Search over biaxial strain in the (0001) plane for a target in-plane stress of Co6Cu (R-3m)

At which biaxial strain in the (0001) plane does the in-plane stress of Co6Cu (R-3m) reach 7.2 GPa, within 0.8 GPa? This is determined by calculations with PBEsol in the unnamed code. The available settings are limited to -2, -1, +1 and +2 %.

The search begins at −1 %, which gives −5.5 GPa. Result so far: too low. It is known that more stretching needs more tensile stress. Accordingly, +1 % was run next and gave 4.8 GPa.

Not far enough yet. The next run is at +2 %: 8.9 GPa. The target of 7.2 GPa is bracketed by the results for +1 % and +2 %, and these settings are neighbours, but both results are outside the tolerance. The search therefore ends without a setting. The closest result is 8.9 GPa, obtained with +2 %. A straight line between the two results gives about +1.6 %.

A record of all runs, in chronological order, is given below.

```
strain (%)	in-plane stress (GPa)
-1	-5.5
1	4.8
2	8.9
```